The aim was to find the biaxial strain in the (001) plane at which GaFeCo2 (Cmmm) has a volume per atom of 11.87 Å³, to within 0.01 Å³, using SevenNet-0 calculations in SevenNet. The available runs are restricted to 0, +1, +2 and +3 %, and intermediate settings were not computed.

A first calculation at 0 % yields 11.79 Å³.

Given that stretching a crystal usually gives it more volume, a value that is too low points toward +2 %, and the run there gave 11.84 Å³.

A straight line through the last two runs reaches the target at about +3.2 %. The nearest available setting is +3 %, which gives 11.87 Å³.

The result falls within the tolerance, so no further runs are needed. In total the search took three runs.